**Solution: choosing the biaxial strain in the (100) plane that gives KTiSeO (Pmm2) its wanted volume per atom**

Question: which biaxial strain in the (100) plane gives KTiSeO (Pmm2) a volume per atom of 23.493 Å³, within 0.050 Å³? It is answered by runs with PBEsol in VASP 6.6.1. Only the following settings are available: -1.5, -0.75, 0, +0.75 and +1.5 %.

Starting at +1.5 %, the result is 23.738 Å³. Next step: 0 %, chosen because the value is too high and stretching a crystal usually gives it more volume. This run gives 23.195 Å³. By a linear estimate from the last two runs, the target lies near +0.82 %. The closest setting available, +0.75 %, gives 23.460 Å³. Since this lies within the tolerance of the target value, no further runs are needed.